Which of 10 crystals that contain boron has a band gap of 1.293 eV, within 0.200 eV? The band gap is calculated with TPSS in VASP for one candidate at a time.

Earlier calculations give the volume per atom of each candidate, listed in the following table.

\begin{tabular}{lrr}
\hline
candidate & structure & volume per atom (Å³) \\
\hline
BN & wurtzite & 5.972 \\
YBO3 & cubic perovskite & 8.339 \\
GaBSbAs & Pmm2 & 20.834 \\
AlB5N6 & R3 & 6.673 \\
YB6 & Pm-3m & 9.780 \\
Al3BN4 & P-43m & 9.319 \\
GdB3O6 & C2/c & 9.940 \\
BP & zinc blende & 11.734 \\
Y3Ni13B2 & P6/mmm & 12.503 \\
ZrB & rock salt & 14.676 \\
\hline
\end{tabular}

Among crystals that contain boron, a larger volume per atom mostly goes with a smaller value of band gap, according to earlier results. The search makes use of this.

Starting with ZrB, the band gap is found to be 0.000 eV. This result is too low, so the next candidate has a smaller volume per atom: BP, with 11.734 Å³. It gives 1.257 eV. This is the crystal that was looked for, and the search ends.